Finding a crystal with a set maximum zone-centre phonon frequency without LO shift among crystals of space group R3m

Using PBEsol in the unnamed plane-wave code, we calculate the maximum zone-centre phonon frequency without LO shift of 16 crystals of space group R3m one by one until a value of 745.7 cm⁻¹, within 20.0 cm⁻¹, turns up. The mean atomic mass of each candidate is already known and listed below:

```
candidate    mean atomic mass (u)
Ga4InAs5                     76.8
Be4CdSe2S3                   40.3
K4CdAsP                      53.5
Ga3In2Sb5                   104.8
In5AsP3N                     75.6
CdS                          72.2
V2Ru3Ge2                     78.6
GaIn4P5                      68.4
Zn2AsF                       56.2
In5As3N2                     82.7
AlGa2In2Sb5                 100.5
CsKNb2O6                     45.4
Ti7TaC4                      47.0
AlInAs2                      72.9
AlGa4P2N3                    41.0
GaIn3As4                     89.2
```

Among crystals of space group R3m, a higher mean atomic mass has mostly gone with a lower maximum zone-centre phonon frequency without LO shift in earlier results, and this guides which candidate we try.

Candidate one: In5AsP3N. Result: 495.0 cm⁻¹. Because the result is too low, Ti7TaC4 is calculated next. Its mean atomic mass of 47.0 u is lower, and it yields 739.8 cm⁻¹. This is the crystal we were looking for, so the search ends here.